Goal: a mean nearest-neighbour distance of 2.508 Å for PtRuSiGe (P2_1), within 0.001 Å, by choosing the biaxial strain in the (010) plane. Method: PBE, run in VASP. Only the settings -2.25, -1.5, -0.75 and 0 % are open to us.

We begin at −1.5 %. The result is 2.516 Å. So far the value is too high. We know that stretching a crystal usually moves its atoms apart. The search therefore moves to −2.25 %. The result is 2.508 Å. That result is close enough to the target of 2.508 Å. The search stops here.